At which share of Ga replaced by Al does the effective electron mass of Ga2O3 (C2/m) reach 0.30 mₑ, within 0.01 mₑ? Calculations with PBEsol in VASP 6.6.1 answer this. Runs are available only at 0, 25, 50, 75 and 100 %.

Starting at 100 %, we obtain 0.37 mₑ. Since the first run was already at an end of the range and came out too high, all remaining settings lie on one side. 75 % is next and gives 0.35 mₑ. Continuing in the same direction to 50 % gives 0.31 mₑ, since the last step was not enough. The target, 0.30 mₑ, is met within tolerance, and the search ends.

In order of execution, the runs were as follows.

<table>
<tr><th>share replaced (%)</th><th>electron mass (mₑ)</th></tr>
<tr><td>100</td><td>0.37</td></tr>
<tr><td>75</td><td>0.35</td></tr>
<tr><td>50</td><td>0.31</td></tr>
</table>